### Choosing the shear strain between [110] and [001] at which BaSnO3 (cubic perovskite) attains a required maximum zone-centre phonon frequency without LO shift

This section looks for the shear strain between [110] and [001] at which the maximum zone-centre phonon frequency without LO shift of BaSnO3 (cubic perovskite) comes to 675.4 cm⁻¹ (to within 1.0 cm⁻¹). The calculations use rigid-ion Morse in LAMMPS. The choice of settings is limited to 0, +1.5, +3 and +4.5 %, and no further values can be calculated.

At 0 %, the starting point, the result is 666.0 cm⁻¹. With the first run already at an end of the range and its value too low, there was just one direction left to go. Moving that way to +3 % gave 679.1 cm⁻¹. From the last two runs, a linear estimate places the target near +2.2 %. The run at +1.5 %, the nearest available, yields 672.5 cm⁻¹. No available setting meets the tolerance. The neighbouring settings +1.5 % and +3 % give results on either side of 675.4 cm⁻¹, and the closest is +1.5 %, at 672.5 cm⁻¹. Interpolating linearly between them, the target would be reached at roughly +2.2 %.